## Pressure and the mean nearest-neighbour distance of Si2SnC (Pmm2)

PBE calculations in VASP 6.6.1 locate the pressure that gives Si2SnC (Pmm2) a mean nearest-neighbour distance of 2.0800 Å, within 0.0030 Å. The setup permits calculations at 0, 3, 6, 9 and 12 GPa and at no other settings.

Starting at 0 GPa, the result is 2.1141 Å.

The current result is too high, and pressure usually brings the atoms closer together. The search therefore tries 6 GPa next and obtains 2.0788 Å.

This lies within the tolerance around the target of 2.0800 Å, so the search stops after two runs.